We sought the biaxial strain in the (001) plane at which the maximum zone-centre phonon frequency without LO shift of Si7Sn (P-43m) reaches 467.5 cm⁻¹ within 0.7 cm⁻¹, using PBE calculations in VASP 6.6.1. Calculations are available only at the following settings: -1, -0.5, 0, +0.5 and +1 %.

The search started at 0 % with a result of 470.5 cm⁻¹. As the result lies above the target and a single run does not indicate which way to proceed, we tried +1 %, which gives 463.9 cm⁻¹.

A straight line through the last two runs reaches the target at about +0.45 %. The nearest available setting, +0.5 %, gives 467.2 cm⁻¹. The result is within the tolerance, so no further runs were required.